**SrO (rock salt): adjusting the share of O replaced by S to obtain a set density**

The question was at which share of O replaced by S SrO (rock salt) would have a density of 3.896 g/cm³, to within 0.070 g/cm³. Calculations with PBEsol in VASP were used to answer it. Because runs were possible at 0, 25, 50, 75 and 100 % only, the search was restricted to this set of settings.

I started at 100 %, which gave 3.722 g/cm³. With the first result too low at the outermost setting, only one direction was left to search. I then ran 75 %, and it gave 3.890 g/cm³. This met the target of 3.896 g/cm³ within the tolerance, so the search was complete.